CoGe (P2_13): the shear strain between [001] and [110] is sought at which the mean nearest-neighbour distance equals 2.3568 Å within 0.0005 Å. Runs use PET-OMat-S+D3(BJ) in UPET 0.3.1. The available settings are limited to 0, +1.8, +3.6 and +5.4 %.

Run 1 at +1.8 % yields 2.3662 Å.
Too high. With one run the direction is unknown, so a second run is made at +3.6 %: 2.3619 Å.
By a linear estimate the target lies at about +5.7 %. The next run is at the nearest available setting, +5.4 %: 2.3565 Å.
The target is 2.3568 Å, and this result is within tolerance. The search ends after three runs.